Screening crystals of space group Pm-3m for a target Young's modulus

Which of 12 crystals of space group Pm-3m has a Young's modulus of 131 GPa, within 10 GPa? The Young's modulus is calculated for one candidate at a time with LDA in GPAW 26.7.0. For each candidate, earlier calculations provide the mean nearest-neighbour distance:

\begin{tabular}{lr}
\hline
candidate & mean nearest-neighbour distance (Å) \\
\hline
Mg3PbSe4 & 2.8090 \\
CeB6 & 1.8081 \\
Mg3CdO4 & 2.1701 \\
Ti3InC & 2.2521 \\
Ti3InN4 & 2.1506 \\
CaZn3O4 & 2.1748 \\
Ta3InC & 2.3116 \\
CsLi3Br4 & 3.0949 \\
Ca3PN & 2.5007 \\
Sc4Sb3As & 2.8263 \\
Sc4SbAs3 & 2.7310 \\
Zr4PN3 & 2.3572 \\
\hline
\end{tabular}

Earlier results for crystals of space group Pm-3m show that those with a larger mean nearest-neighbour distance mostly have a lower Young's modulus. This guides the choice of candidates. Starting with CsLi3Br4, the calculation gives 25 GPa. Since the result is too low, the next candidate has a smaller mean nearest-neighbour distance. Sc4SbAs3, with 2.7310 Å, gives 134 GPa. This is the crystal that was looked for, and the search ends here.